### Finding the strain along [001] under uniaxial stress that gives Nb2V2CN3 (Imm2) the density I want

Which strain along [001] under uniaxial stress brings the density of Nb2V2CN3 (Imm2) to 7.365 g/cm³, within 0.010 g/cm³, can be answered with PBEsol calculations in VASP, and that is what was done here. Runs are only possible at -3, -1.5, 0, +1.5 and +3 %, so the answer has to come from one of those settings.

The search begins at 0 %, which gives 7.313 g/cm³.

The value so far is too low, and since stretching a crystal usually lowers its density, the next setting to try is -1.5 %, which gives 7.369 g/cm³. That falls within the tolerance, so no further runs are needed.